### The lattice parameter b of crystals of space group P2/m that contain sulfur: a screening study

Here the question is which of 14 crystals of space group P2/m that contain sulfur reaches a lattice parameter b of 3.4579 Å, give or take 0.0080 Å. The lattice parameter b is computed for one candidate at a time, with PBE+D3(BJ) in VASP. We already have the mean atomic mass for each crystal, as follows.

| candidate | mean atomic mass (u) |
|---|---|
| GeSeS | 61.22 |
| HfPtSe2S2 | 99.27 |
| HfTiSe2S2 | 74.74 |
| GeSnSe2S2 | 68.90 |
| ScNbS4 | 44.35 |
| NbPtS4 | 69.37 |
| HfVS4 | 59.61 |
| PtSnS4 | 73.67 |
| VSnS4 | 49.65 |
| ZrHfTi2S8 | 51.83 |
| ZrTaS4 | 66.74 |
| ZrTaNbPtS8 | 68.05 |
| VBiS4 | 64.69 |
| ZrTaTe2S2 | 98.58 |

The choice is guided by earlier results for crystals of space group P2/m that contain sulfur, in which a higher mean atomic mass mostly goes with a larger lattice parameter b.

The first candidate is HfPtSe2S2, and its lattice parameter b comes out as 3.6610 Å. The value is too high. HfVS4, whose mean atomic mass is lower at 59.61 u, comes next and gives 3.4064 Å. From a straight line through the two most recent results, the target corresponds to a mean atomic mass of about 67.63 u. The closest remaining crystal is ZrTaNbPtS8 (68.05 u), with a result of 3.4654 Å. This crystal therefore meets the target of 3.4579 Å, and the search is complete.